Finding the biaxial strain in the (0001) plane that gives SrCeO3 (P3m1) a set volume per atom

At which biaxial strain in the (0001) plane would the volume per atom of SrCeO3 (P3m1) come to 15.302 Å³, within 0.020 Å³? We answered this with MACE-MPA-0 runs in MACE. The available runs covered -3, -2, -1 and 0 % and no other settings.

The first run, at 0 %, gave 15.715 Å³. So far the value had been too high. As stretching a crystal usually gives it more volume, the search continued at −2 %, where the result was 15.439 Å³. A straight line through the last two runs reached the target at about −3.0 %. The nearest available setting was −3 %, which gave 15.299 Å³. The value was within the tolerance, which ended the search.